**Selecting from films that contain aluminium by band gap**

With PBEsol in GPAW 26.7.0, the band gap of 8 films that contain aluminium is calculated in turn to find one within 0.06 eV of 1.66 eV. The table lists the mean nearest-neighbour distance of each candidate from earlier calculations.

```
candidate,crystal structure,film,mean nearest-neighbour distance (Å)
Ba3Al2Si2(100),Immm,8.5 Å,2.86
TiAl(001),C2/m,17.3 Å,2.72
AlInO3(11-20),R3m,11.4 Å,1.90
Al5InP6(010),Cm,11.7 Å,2.36
Al2PN(11-20),P3m1,6.9 Å,1.97
AlInAs2(11-20),P3m1,8.3 Å,2.49
Al2Cu3(001),C2/m,5.2 Å,2.42
TaAlSi(0001),–,"9 Å, Al at the surface",2.60
```

Among films that contain aluminium, a larger mean nearest-neighbour distance mostly goes with lower values of band gap, according to earlier results. The search uses this. The first result, for Al5InP6(010), is 1.15 eV. That is too low, so a crystal with a smaller mean nearest-neighbour distance comes next: Al2PN(11-20), with 1.97 Å. It gives 1.48 eV. Too low. Moving to a smaller mean nearest-neighbour distance, the next candidate is AlInO3(11-20) (1.90 Å), which yields 1.68 eV. This crystal is the one looked for, found after three runs.